I sought, among 14 crystals of space group P3m1, a crystal with an effective hole mass of 0.498 mₑ within 0.020 mₑ. The effective hole mass was computed with TASK in VASP 6.6.1, one candidate at a time. The atomic positions and cell shapes are those obtained by an earlier relaxation with r2SCAN. From earlier calculations, the band gap of each candidate is already known. I list these values in the following table.

```
candidate	band gap (eV)
TiZnN2	1.611
TiCdN2	1.308
MgPb2Se2S	1.316
Zn3Cd3Se2S4	2.726
GaB2SbAs2	0.724
MgCd2Se2S	1.425
AlIn2AsP2	2.192
LiInTe2	1.206
Zn3Hg3Se2S4	1.272
Zn3HgS4	2.054
AlGa5As2P4	1.116
GaB2P3	0.549
AlGa2InSb4	0.583
Mg3Zn3Se2S4	3.413
```

To choose among the candidates, I rely on a trend seen in earlier results for crystals of space group P3m1: where the band gap is larger, the effective hole mass is mostly larger as well.

The first candidate is MgPb2Se2S, with an effective hole mass of 0.252 mₑ. Since the value falls short of the target, the next candidate should have a larger band gap. I chose AlIn2AsP2 (2.192 eV) and obtained 0.263 mₑ. The result is below the target. Moving to a larger band gap, I took Mg3Zn3Se2S4, at 3.413 eV, which gives 0.524 mₑ. The result is above the target. Moving to a smaller band gap, I took Zn3Cd3Se2S4, at 2.726 eV, which gives 0.504 mₑ. That matches the target of 0.498 mₑ, and the search among the crystals is complete.